**Finding a target maximum atomic spin moment among crystals that contain manganese**

This memo tracks a search through 12 crystals that contain manganese for a maximum atomic spin moment of 3.73 μB, within 0.07 μB. Each candidate is run separately with PBEsol in VASP 6.6.1. We already have the volume per atom of every candidate from earlier calculations. The table sums it up.

| candidate | structure | volume per atom (Å³) |
|---|---|---|
| Mn5SeS4 | R3m | 21.4 |
| Mn2PdSe2S | P3m1 | 17.1 |
| Mn2CoPd | P4/mmm | 12.8 |
| Mn3Ga4 | Immm | 13.6 |
| BaMnO3 | P6_3cm | 13.7 |
| MnNiTe2 | R-3m | 19.8 |
| MnFe3Co4P4 | Pm | 10.6 |
| Mn3Ni3AsP2 | P-6 | 11.4 |
| MnAlPt2 | Heusler | 14.3 |
| MnCoTe2 | Pmma | 17.8 |
| Mn2CoO4 | spinel | 9.5 |
| Mn3GaCo3Si | P4mm | 11.0 |

For crystals that contain manganese, earlier results point to a trend: the volume per atom and the maximum atomic spin moment mostly rise together. So a larger volume per atom suggests a larger maximum atomic spin moment, and we pick accordingly. For the first candidate, Mn3GaCo3Si, the maximum atomic spin moment is 2.01 μB. We fell short, so the next pick has a larger volume per atom. That is MnNiTe2, with 19.8 Å³, giving 3.70 μB. So this is the one, and the search ends here.